Problem: for AlInAs2 (R3m), which biaxial strain in the (0001) plane brings the in-plane stress to -3.350 GPa within 0.300 GPa? Each trial is a PBEsol calculation in VASP 6.6.1. Only the settings -2.4, -1.2, +1.2 and +2.4 % can be used for runs.

Run 1, at +2.4 %, gives 2.943 GPa. With the value too high and given that more stretching needs more tensile stress, the search moves to +1.2 %. Result: 1.535 GPa.

A straight line through the last two runs reaches the target at about -3.0 %. The nearest available setting is -2.4 %, which gives -3.430 GPa. Close enough to -3.350 GPa, within the tolerance. Done.